The aim here is to find the biaxial strain in the (110) plane at which LiCl (rock salt) attains a band gap of 8.21 eV, to within 0.03 eV. The answer comes from calculations with B3LYP+D3(BJ), run in the unnamed plane-wave code. The geometries were not optimised in these calculations but taken from an earlier relaxation with PBEsol. Within this study, a crystal can be computed at 0, +1.5, +3 and +4.5 % only.

The first run, at 0 %, gives 8.41 eV.

With the extreme setting of the first run giving too high a result, every remaining candidate lay on a single side of it. Of these, +3 % was tried next, and the calculation returned 7.98 eV.

Drawing a straight line through the last two points places the target near +1.4 %. The run is made at +1.5 %, the nearest possible setting, and returns 8.20 eV.

With this result inside the tolerance, the search is complete after three runs.

The following table summarises each of these runs in turn, from the first to the last.

| strain (%) | band gap (eV) |
|---|---|
| 0 | 8.41 |
| 3 | 7.98 |
| 1.5 | 8.20 |